## Search among crystals of space group P-3m1 that contain fluorine for a set density

There are 12 crystals of space group P-3m1 that contain fluorine. We need one with a density of 2.5 g/cm³ within 0.2 g/cm³. Each candidate is run separately with SevenNet-l3i5 in SevenNet 0.13.0. Known mean atomic mass for all candidates:

| candidate | mean atomic mass (u) |
|---|---|
| Cd2HgF6 | 59.9 |
| Gd2CF2 | 72.9 |
| Rb2SnF6 | 44.8 |
| SrCd2F6 | 47.4 |
| Sc3C2F | 29.6 |
| BaCa2F6 | 36.8 |
| Cs4PtRuF12 | 58.7 |
| Dy2CF2 | 75.0 |
| NaLi2F3 | 15.6 |
| ZnCd2F6 | 44.9 |
| Cs4PtRhF12 | 58.8 |
| Ag8O3F | 77.5 |

Earlier results for crystals of space group P-3m1 that contain fluorine show that a higher mean atomic mass mostly goes with a higher density. This guides the choice. The first run is on Ag8O3F. It gives 8.6 g/cm³. Too high. Next is a crystal with a lower mean atomic mass: NaLi2F3, at 15.6 u. It gives 2.6 g/cm³. This is the crystal in question, and the search is done.